Here is the question. At which pressure does the maximum atomic spin moment of Fe2AsBr (P-6m2) reach 1.126 μB, within 0.040 μB? We answer it with PBEsol calculations in GPAW. Nothing between the listed points is computed. The available settings are 0, 5, 10 and 15 GPa.

Start with 0 GPa. The value comes out at 1.885 μB. With the extreme setting yielding an excessive value in the first run, the remaining candidates all lie on a single side. The subsequent calculation at 5 GPa returns 1.777 μB. Still short of the target, though moving the right way. At 10 GPa we get 1.764 μB. The value improved but has not reached the target. So we continue to 15 GPa, which gives 1.133 μB. That is close enough to the target. The search took four runs.